We are looking for a crystal among 13 crystals of two elements whose minimum direct gap is 3.9 eV, to within 0.1 eV. Each candidate is calculated with rSCAN in VASP, one after the other. The crystal structures were relaxed beforehand with PBEsol, a different method from the one used for these values.

The candidates and their known mean atomic mass are listed in the table.

| candidate | structure | mean atomic mass (u) |
|---|---|---|
| Si3N4 | P31c | 20.0 |
| TiO2 | P3_121 | 26.6 |
| Si3Ge | P-4m2 | 39.2 |
| SiSn | P6_3/mmc | 73.4 |
| SiSn | R3m | 73.4 |
| In2S3 | R-3c | 65.2 |
| Rb3Sb | P6_3/mmc | 94.5 |
| AgCl | wurtzite | 71.7 |
| Sb3N5 | Cmcm | 54.4 |
| Ge3N4 | P6_3/m | 39.1 |
| Nb2O5 | C2/m | 38.0 |
| Si5Sn | I-4m2 | 43.2 |
| PbO2 | rutile | 79.7 |

A useful guide comes from earlier results for crystals of two elements: where the mean atomic mass is higher, the minimum direct gap is mostly smaller.

The first candidate is SiSn (P6_3/mmc), and its minimum direct gap comes out as 0.5 eV. The result is below the target, which points to a crystal with a lower mean atomic mass. Next is Si3N4 (20.0 u), giving 5.3 eV. The last two results define a straight line that reaches the target at a mean atomic mass of about 35.6 u. Among those left, Nb2O5 is closest (38.0 u), and its result is 3.3 eV. From a linear estimate through the last two points, the target corresponds to a mean atomic mass near 32.6 u. The closest candidate left is TiO2, at 26.6 u, which yields 3.9 eV. This crystal is the one we were looking for, so the search stops here.